We look for the share of Au replaced by Pd that brings the density of Au (fcc) to 19.087 g/cm³, to within 0.300 g/cm³, with PBEsol calculations run in VASP 6.6.1. The available settings are 0, 12.5, 62.5, 75 and 100 %, and no others.

The first run, at 12.5 %, gives 18.532 g/cm³. The value falls short of the target. To find the direction, a second run is made at 75 %. It gives 14.189 g/cm³. A straight line through the last two results points to roughly 5 %. We take 0 %, the nearest setting available, and get 19.244 g/cm³. The result is close enough to 19.087 g/cm³, and the search ends here.